For Ga2In2TeSe3 (single layer), the film height should reach 5.228 Å, give or take 0.006 Å. The setting varied is the biaxial strain in its plane, and each run uses MACE-MPA-0+D3(BJ) in MACE 0.3.16. Runs are available only at the following settings: 0, +0.75, +1.5 and +3 %.

Starting at 0 %, the calculation gives 5.343 Å. A first run at the edge of the range gave too high a value. There is nothing further out to try, so the search moves inward to +1.5 %, which yields 5.285 Å. A linear estimate from the last two runs points to about +2.97 %. The run is made at +3 %, the nearest available setting, and yields 5.226 Å. That is within the tolerance of the target, so the search ends after three runs in total.